### Screening crystals that contain calcium by mean nearest-neighbour distance: a guide for beginners

The task is to pick out, from 12 crystals that contain calcium, one that has a mean nearest-neighbour distance of 2.379 Å within 0.030 Å. We calculate the mean nearest-neighbour distance for a single candidate at a time with r2SCAN, run in VASP. The following table lists the candidates together with their mean atomic mass, which is already known.

```
candidate           mean atomic mass (u)
CaNbFePbO6 (F-43m)                  49.2
CaSi2 (rutile)                      32.1
CaPd2As2 (I4/mmm)                   80.6
CaMnO2 (Pmmn)                       31.8
Ca2ZrTaO6 (P4/mmm)                  44.8
CaCdAu2 (Heusler)                  136.6
CaMgAsCl (Pmm2)                     43.7
Ca2AsI (P3m1)                       70.5
SrCaS2 (P4/mmm)                     48.0
Ca2Mn3O8 (C2/m)                     28.7
Ca2RuBiO6 (Fm-3m)                   48.6
Ca3PbF8 (Pm-3m)                     40.0
```

To choose among the candidates, we rely on earlier results for crystals that contain calcium. In those, a higher mean atomic mass has mostly been accompanied by a larger mean nearest-neighbour distance. Our first choice is CaMnO2. Its mean nearest-neighbour distance turns out to be 2.246 Å. That falls short of the target, so we move to a higher mean atomic mass and calculate CaMgAsCl (43.7 u). The result is 2.636 Å. Estimate by straight line: mean atomic mass ≈ 35.9 u. Next CaSi2 (32.1 u): 2.379 Å. With this result we have found the crystal we were after, and no further calculations are needed. In total, the search for 2.379 Å took three runs.